# Minimum direct gap of CdZnS2 (P3m1) as a function of thickness of a film with (11-20) faces: locating a target value

Using VASP 6.6.1 with PBEsol, a series of runs is made to locate the thickness of a film with (11-20) faces at which the minimum direct gap of CdZnS2 (P3m1) matches 2.28 eV to within 0.03 eV. The available runs are restricted to 3.9, 5.9, 7.9 and 9.8 Å.

Run one is made at 7.9 Å and gives 2.13 eV. The value is too low. With only one point there is no indication of direction, so a second run follows at 3.9 Å, giving 2.65 eV. The runs at 3.9 Å and 7.9 Å now bracket the target. A run at the intermediate setting 5.9 Å gives 2.28 eV. That lies within tolerance of the target of 2.28 eV, and the search stops after three runs.